## Locating the shear strain between [110] and [001] at which TiNbRu2 (P4/mmm) attains a given mean nearest-neighbour distance

The shear strain between [110] and [001] at which the mean nearest-neighbour distance of TiNbRu2 (P4/mmm) attains 2.682 Å, within 0.002 Å, was located by means of PBE calculations in CP2K 2026.2. Runs are available at 0, +1.2, +2.4 and +3.6 % and at no other settings.

The first run was performed at +3.6 % and gave 2.638 Å. An extreme setting was used for the first run, and its value fell short of the target. The remaining candidates therefore all lay to one side of it. Moving to +2.4 % gave 2.652 Å. A linear estimate based on the last two runs places the target near -0.2 %. We therefore calculated at 0 %, the closest available setting, and obtained 2.682 Å. The target is satisfied at 0 %, where the value is 2.682 Å. This required three runs.